This section looks for the pressure at which the band gap of ZnIn2SnO6 (P-6m2) comes to 0.273 eV (to within 0.009 eV). The calculations use HSE06 in VASP. The crystal structures had been relaxed beforehand with another method, r2SCAN. The choice of settings is limited to 0, 5, 10 and 15 GPa, and no further values can be calculated.

Starting at 15 GPa, we obtain 0.374 eV.

With the first setting already at the limit of the range and its result too high, every remaining candidate lies on one side. Next in line is 10 GPa, with a result of 0.330 eV.

From the last two runs, a linear estimate places the target near 3.5 GPa. The run at 5 GPa, the nearest available, yields 0.277 eV.

The value lies inside the tolerance, so the search finishes with three runs.